**Vanadium vacancies in crystals that contain nitrogen with a target defect formation energy: a computational search**

Among 9 vanadium vacancies in crystals that contain nitrogen, we seek one with a defect formation energy of 1.46 eV within 0.10 eV. The defect formation energy is calculated for one candidate at a time with PET-OMat-S in UPET 0.3.1. Previously calculated values of the maximum shift of a host atom are available for all candidates and are reported in the table that follows.

```
candidate  crystal structure                                     defect  max. shift of a host atom (Å)
Nb2VN3                 P-6m2                V vacancy, cell of 23 atoms                           0.10
Nb2VCN2               I4/mmm                V vacancy, cell of 29 atoms                           0.12
TaNbVN3                 Amm2                V vacancy, cell of 29 atoms                           0.15
V3CN2                  P-3m1  V vacancy (next to 6 N), cell of 23 atoms                           0.12
Zr2VN3                 P-3m1                V vacancy, cell of 23 atoms                           0.09
HfTiVN3                 P3m1                V vacancy, cell of 23 atoms                           0.09
VMoN2               P6_3/mmc                V vacancy, cell of 31 atoms                           0.12
ScV4N5                P4/mmm                V vacancy, cell of 29 atoms                           0.23
TiNb2VN4               P-3m1                V vacancy, cell of 31 atoms                           0.11
```

For vanadium vacancies in crystals that contain nitrogen, prior data suggest that the maximum shift of a host atom and the defect formation energy rise together: a larger maximum shift of a host atom mostly coincides with a higher defect formation energy. This relation is used to guide the search. The initial candidate, the V vacancy in Nb2VN3, returns a defect formation energy of 3.84 eV. The value lies above the target. The next candidate, the V vacancy in Zr2VN3, has a smaller maximum shift of a host atom of 0.09 Å and gives 1.44 eV. With this result, the desired crystal has been found after two runs in total.